Calculations with PBE in Quantum ESPRESSO 7.5 locate the pressure that brings the minimum direct gap of AlGa2N3 (P3m1) to 2.6 eV, within 0.1 eV. Results are available solely for 0, 3, 6 and 12 GPa.

Run one, at 0 GPa, gives 2.2 eV. A value below the target at the outermost setting leaves settings on one side only. The next, 3 GPa, yields 2.3 eV. By a straight line through the two latest runs, the target lies at about 12.0 GPa, so 12 GPa is next, giving 2.6 eV. This is within the tolerance of the target, and the search ends.